The aim is to find the uniaxial strain along z that brings the width of the top valence band of GaCuSe2 (chalcopyrite) to 1.15 eV, with a tolerance of 0.01 eV. Runs were done with PBEsol in the unnamed code. Apart from -3, -2.25, -1.5, -0.75 and 0 %, no settings are accessible to the runs.

Starting at 0 %, the result is 1.02 eV.

-0.75 % was taken next, giving 1.06 eV. This follows because the first run, made at an extreme setting, was too low, so only settings on one side were left.

From a straight line through the two most recent results, the target should be met near -2.44 %. The run was made at -2.25 %, the nearest possible setting, giving 1.12 eV.

A straight line through the last two runs reaches the target at about -3.00 %. The nearest available setting is -3 %, which gives 1.15 eV.

The target of 1.15 eV is thus met within tolerance, and the search stops here.